In this example, runs with PBEsol in Quantum ESPRESSO are made at different settings of biaxial strain in the (001) plane until the volume per atom of GaAs (zinc blende) lies within 0.040 Å³ of 23.254 Å³. The setting can take only the values -1.2, 0, +1.2 and +2.4 %, and each run uses one of these.

The search starts at 0 %. The result there is 22.674 Å³. The value so far is too low. Since stretching a crystal usually gives it more volume, the next setting is +1.2 %, which gives 22.969 Å³. The last two results, joined by a straight line, meet the target at about +2.4 %. At +2.4 %, the available setting closest to this, the result is 23.254 Å³. This is within the tolerance, so the search ends.